Strain along [1-100] under uniaxial stress required for a target transverse strain in AlGa6As7 (R3m)

A target transverse strain of -0.3 %, with a tolerance of 0.1 %, is set for AlGa6As7 (R3m). The required strain along [1-100] under uniaxial stress is located by calculations with PBEsol in VASP. The available settings are limited to -3, -1.5, +1.5 and +3 %.

A value of 0.7 % results from the initial run at -3 %. The value obtained so far is too high. Since a crystal that is stretched in one direction usually shrinks across it, -1.5 % was run next, and 0.4 % was obtained. A linear estimate from the last two runs places the target at about +2.0 %. The run is made at +1.5 %, the nearest available setting, and gives -0.3 %. The target of -0.3 % is thereby met within the tolerance. No further runs are needed.